The goal is a mean nearest-neighbour distance of 2.415 Å, within 0.030 Å, among 14 crystals of three elements. The candidates are calculated one by one with PET-OMat-S+D3(BJ) in UPET.

We already have the mean atomic mass for all candidates, and it is listed here.

```
candidate,mean atomic mass (u)
GaSbSe3 (Pnma),85.68
Sc2Si2O7 (C2/m),23.46
Al3InN4 (P-43m),31.47
ZrHfS4 (P2_1/m),66.33
In5AgTe8 (C2),121.63
Ga3As2P (P6_3mc),65.00
Ga5AsP4 (I-4),54.74
Hf3TiS8 (P2/m),69.98
BiSbTe3 (C2/m),142.71
Ga3In2As5 (Imm2),81.34
Ga2InN3 (C222),49.38
HfBrN (Pmmn),90.80
NbBiCl8 (C2/m),58.55
GaIn2Se3 (C2/m),89.38
```

Among crystals of three elements, a higher mean atomic mass has mostly gone together with a larger mean nearest-neighbour distance in earlier results. We use this to choose the next candidate.

For In5AgTe8, the first candidate, the calculation yields 2.794 Å. Because the result is too high, we choose GaSbSe3 next, whose mean atomic mass of 85.68 u is lower. Its value is 2.472 Å. Drawing a straight line through the two latest results suggests a mean atomic mass of roughly 79.32 u. The closest remaining crystal is Ga3In2As5, at 81.34 u, which yields 2.493 Å. For Ga3In2As5 the result went away from the target despite its mean atomic mass, a reminder that the rule of thumb is only rough. The search continues. Because the result is too high, we choose Hf3TiS8 next, whose mean atomic mass of 69.98 u is lower. Its value is 2.489 Å. That is too high, so a crystal with a lower mean atomic mass is next: Ga3As2P, whose mean atomic mass is 65.00 u. It gives 2.409 Å. This crystal therefore fulfils the search, which ends after five runs.